## Finding the strain along [11-20] under uniaxial stress that gives Mg2Zn3SeS4 (R3m) a wanted band gap

The task: find the strain along [11-20] under uniaxial stress at which Mg2Zn3SeS4 (R3m) has a band gap of 1.70 eV, to within 0.01 eV. Each run is a PBE calculation in Quantum ESPRESSO 7.5. Keep in mind that runs can be done at 0, +1.5, +3 and +4.5 % and nowhere in between.

We start at +4.5 % and get 1.59 eV.

The first result, taken at an end of the range, was too low. That leaves settings on one side only, so we go on with +3 %, which yields 1.64 eV.

From the last two runs, a linear estimate puts the target at about +1.2 %. At +1.5 %, the nearest available setting, the result is 1.70 eV.

That meets the target: +1.5 % gives 1.70 eV, after three runs.

The table below lists all runs described above, in the order in which they were made.

| strain (%) | band gap (eV) |
|---|---|
| 4.5 | 1.59 |
| 3 | 1.64 |
| 1.5 | 1.70 |